Finding the thickness of a film with (010) faces that gives TiW (Cmmm) the density of states near the Fermi level we want

Here is how I looked for the thickness of a film with (010) faces that brings the density of states near the Fermi level of TiW (Cmmm) to 1.41 states/eV per atom, within 0.01 states/eV per atom. All runs used PBEsol in the unnamed code. The setup allows runs at 4.5, 6.8, 9 and 11.3 Å, but not at any other setting.

The run at 11.3 Å came first, with 1.37 states/eV per atom. Because the starting run was at the edge of the settings and fell short, the candidates narrowed to one side. Running 9 Å gave 1.41 states/eV per atom. This lands close enough to the target of 1.41 states/eV per atom, and the search ended after two runs.